PBEsol calculations with VASP locate the biaxial strain in the (100) plane giving Ta3NbO10 (Pm) a volume per atom of 13.96 Å³ (tolerance 0.05 Å³). The accessible settings are restricted to 0, +1.5, +3 and +4.5 %.

A first calculation at 0 % yields 13.80 Å³.

The result so far is too low. Given that stretching a crystal usually gives it more volume, +3 % is run next and yields 14.33 Å³.

From a straight line through the last two points, the target lies near +0.9 %. The run at +1.5 %, closest to it, yields 14.06 Å³.

Between the adjacent settings 0 % and +1.5 %, the result crosses the target of 13.96 Å³ without either falling within tolerance. +1.5 % is closest, with 14.06 Å³. Linear interpolation gives about +0.9 %.